Question: which pressure gives Si7Ge4PbC4 (P3m1) a lattice parameter a of 3.027 Å, to within 0.007 Å? Runs with UPET at the PET-OMat-S level settle it. The calculations are limited to 0, 2.5, 5 and 7.5 GPa.

The run at 0 GPa comes first and gives 3.267 Å.

The current value is too high. Pressure usually shortens the lattice parameters, so 5 GPa is the next choice, and it gives 3.025 Å. That is within tolerance, so no further run is needed. The search took two runs.